# Which of the crystals that contain gallium had the mean nearest-neighbour distance we wanted

The search ran over 13 crystals that contain gallium, looking for a mean nearest-neighbour distance of 2.451 Å within 0.030 Å. Candidates were calculated one after another with PBEsol in Quantum ESPRESSO.

What we knew going in was the mean atomic mass of each candidate, shown below.

| candidate | structure | mean atomic mass (u) |
|---|---|---|
| KGaSO | Pmm2 | 39.2 |
| Ca3Ga | Fm-3m | 47.5 |
| Al2Ga3BN6 | Cm | 29.8 |
| AlGaO3 | R32 | 28.9 |
| AlGa2AsN4 | P-4m2 | 37.2 |
| Al2Ga4AsP5 | Pmm2 | 46.9 |
| Al2Ga2As3P | Pm | 56.1 |
| Sc4AlGaN6 | Cm | 30.0 |
| GaAs | zinc blende | 72.3 |
| GaBSb2 | P-4m2 | 81.0 |
| AlGa3As2N2 | Cmm2 | 51.8 |
| Ga3InO6 | R3 | 42.0 |
| GaIn3As4 | R3m | 89.2 |

We relied on a trend from earlier results for crystals that contain gallium: a higher mean atomic mass mostly came with a larger mean nearest-neighbour distance.

We picked Ga3InO6 to start with, and it came out at 1.953 Å. With the result below the target, we chose GaAs, which had a higher mean atomic mass at 72.3 u, and got 2.452 Å. This was the crystal we wanted, so we stopped there.